### Dependence of the density of Al12CuIr3 (Pmm2) on pressure

The pressure at which Al12CuIr3 (Pmm2) has a density of 6.78 g/cm³ (tolerance 0.02 g/cm³) is determined from a series of r2SCAN calculations with VASP. Calculations are available only at 0, 2.5, 5 and 10 GPa.

Starting at 0 GPa, the value obtained is 6.58 g/cm³. The result is too low. The next setting, 5 GPa, was taken on the side indicated by the fact that pressure raises the density. It gave 6.79 g/cm³.

This satisfies the tolerance for the target value 6.78 g/cm³, and the search ends after two runs. The setting for exactly 6.78 g/cm³, interpolated from the runs, is about 4.76 GPa.